The aim is to find the biaxial strain in the (001) plane for which LiCo3O6 (C2/m) has a mean nearest-neighbour distance of 1.8999 Å, to within 0.0010 Å. Calculations with PBEsol, carried out in VASP 6.6.1, serve this purpose. Calculations can be performed only at the following settings: -2, -1, 0, +1 and +2 %.

A first calculation is carried out at 0 % and returns 1.8859 Å. It is known that stretching a crystal usually moves its atoms apart. As the value at this stage is too low, the search proceeds to +2 %, which gives 1.8996 Å. This value lies within the tolerance, and the search concludes.